## Selection of films that contain aluminium by surface energy

For 12 films that contain aluminium, the surface energy is calculated successively with rigid-ion Morse in LAMMPS until one is found with a value of 0.995 J/m², within 0.060 J/m². The table below lists the mean nearest-neighbour distance of every candidate, taken from earlier calculations.

| candidate | crystal structure | film | mean nearest-neighbour distance (Å) |
|---|---|---|---|
| Li5AlO4(010) | Pmmn | 6.4 Å | 1.83 |
| Al4GeO8(001) | C2/m | 15.1 Å | 1.75 |
| ScAl3O6(10-10) | P-3m1 | 8.2 Å | 1.84 |
| ScZnAlO4(11-20) | R3m | 6.4 Å | 1.88 |
| Al2SiGeO7(010) | Cm | 7.9 Å | 1.70 |
| ScAlO3(001) | C2/m | 19.2 Å | 1.89 |
| Al2O3(100) | C2/m | 22.7 Å | 1.74 |
| LiAlO2(001) | P4_12_12 | 14.1 Å | 1.76 |
| Al4SiO8(001) | C2/m | 22.1 Å | 1.73 |
| ScAlCu2O4(11-20) | P-3m1 | 7.5 Å | 1.88 |
| CaAl2O4(010) | P2_1/m | 7.5 Å | 1.91 |
| Sr3Al2O6(101) | I4/mmm | 7.4 Å | 2.01 |

For films that contain aluminium, the surface energy has been found in most cases to decrease as the mean nearest-neighbour distance increases, which informs the selection of the next candidate.

For ScAlCu2O4(11-20), the first candidate, the surface energy is found to be 1.094 J/m². This result is too high, so a crystal with a larger mean nearest-neighbour distance is taken next: ScAlO3(001), whose mean nearest-neighbour distance is 1.89 Å. It gives 1.343 J/m². Against the expectation from the rule of thumb, ScAlO3(001) gives a value further from the target. The mean nearest-neighbour distance is therefore not the sole factor, and the search proceeds. As the result is too high, CaAl2O4(010) is chosen next, its mean nearest-neighbour distance of 1.91 Å being larger. It produces 1.599 J/m². For CaAl2O4(010), the result moved away from the target in spite of the rule of thumb. Evidently the mean nearest-neighbour distance is not all that matters, and further candidates are considered. Since the value exceeds the target, the search turns to a crystal with a larger mean nearest-neighbour distance, namely Sr3Al2O6(101) (2.01 Å). The result is 0.997 J/m². With this value the search is complete, as this crystal meets the requirement.